Finding the biaxial strain in the (001) plane that gives Y3Si6N11 (P4bm) a target volume per atom

Calculations with MACE-MPA-0+D3(BJ) in MACE are used to find out at which biaxial strain in the (001) plane the volume per atom of Y3Si6N11 (P4bm) equals 11.4 Å³, to within 0.1 Å³. Runs are available only at the following settings: -1.5, 0, +1.5 and +3 %.

The starting point is 0 %, and the result there is 11.8 Å³.

The current result is too high. Since stretching a crystal usually gives it more volume, the next setting is chosen on the side that corrects this, which is −1.5 %. It gives 11.5 Å³.

That is close enough to the target of 11.4 Å³, and the search stops after two runs.